Among 9 crystals that contain antimony, I looked for one with a band gap of 1.05 eV (within 0.07 eV), calculating candidates one by one with MS2 in VASP 6.6.1. Before these calculations, the structures were relaxed with a different method, PBEsol. Each candidate's mean atomic mass, which was available beforehand, is given below.

```
candidate     structure  mean atomic mass (u)
TaSbO5             I4mm                 54.67
MgSb2O6            C2/m                 40.42
TaSbS5             I4mm                 66.14
NbFeSb     half-Heusler                 90.17
Al2SbAs            P3m1                 62.66
TaNbSb2            Imm2                129.34
Ti3Sb             Pm-3n                 66.34
Al2SbP             P3m1                 51.67
TaSbSe5            I4mm                 99.65
```

Among crystals that contain antimony, a higher mean atomic mass has generally gone together with a smaller band gap in earlier results. The selection here is guided accordingly. The calculation for TaSbS5, the first candidate, gives 0.00 eV. That is too low, so the next candidate should have a lower mean atomic mass: MgSb2O6, at 40.42 u. It gave 1.79 eV. A linear estimate from the last two points places the target near a mean atomic mass of 51.05 u. The closest remaining candidate is Al2SbP, at 51.67 u, which yielded 0.71 eV. After three runs, the search has not found a suitable crystal. The results and the guiding rule place the wanted mean atomic mass between 40.42 u and 51.67 u, yet no candidate left to try lies in that interval. The nearest value came from Al2SbP, with 0.71 eV.